Task: among 14 nitrogen-doped crystals, find one whose substitution energy is 2.838 eV, within 0.300 eV. The substitution energy comes from SevenNet-0 calculations in SevenNet, done one at a time.

Earlier calculations give the change in volume per atom for each candidate, as listed below.

| candidate | crystal structure | defect | change in volume (%) |
|---|---|---|---|
| IrO2 | P4_2/mnm | N-doped, cell of 24 atoms | 0.12 |
| SiC | R3m | N-doped, cell of 40 atoms | -0.48 |
| Zn2Al3InO8 | Cm | N-doped, cell of 28 atoms | 0.36 |
| ZrGeO4 | F222 | N-doped, +1.5% biaxial strain in the (110) plane, cell of 30 atoms | 0.31 |
| SiGeO4 | C222_1 | N-doped, cell of 24 atoms | 1.48 |
| NbSi2BiO8 | I-4m2 | N-doped, cell of 36 atoms | 0.24 |
| TiO2 | P4_2/mnm | N-doped, cell of 24 atoms | 1.15 |
| ZrP2O7 | Pa-3 | N-doped, cell of 40 atoms | 0.31 |
| SrTiO3 | I4/mcm | N-doped, cell of 40 atoms | 0.63 |
| ZrHf2TiO8 | C222 | N-doped, cell of 48 atoms | 0.25 |
| ZnO | rock salt | N-doped, cell of 32 atoms | -0.28 |
| SrRu2O6 | P-31m | N-doped, cell of 27 atoms | -0.58 |
| TiC | rock salt | N-doped, cell of 54 atoms | -0.26 |
| KNbO3 | P4mm | N-doped, cell of 40 atoms | 0.92 |

In nitrogen-doped crystals, as earlier results show, the substitution energy mostly rises with the change in volume per atom: a larger change in volume per atom goes with a higher substitution energy. This guides the search. The first calculation, for N-doped TiC, gives -2.025 eV. The result is below the target. A crystal with a larger change in volume per atom is next, N-doped KNbO3 at 0.92 %, and it gives 4.457 eV. Joining the last two results by a straight line suggests a change in volume per atom of about 0.63 %. N-doped SrTiO3, at 0.63 %, is the nearest remaining candidate and gives 4.581 eV. Contrary to the rule of thumb, N-doped SrTiO3 takes the value away from the target. So the change in volume per atom does not settle everything. The search proceeds. Since the value is too high, N-doped IrO2 is chosen next for its smaller change in volume per atom, 0.12 %. It gives 2.988 eV. This is the crystal the search was aiming for.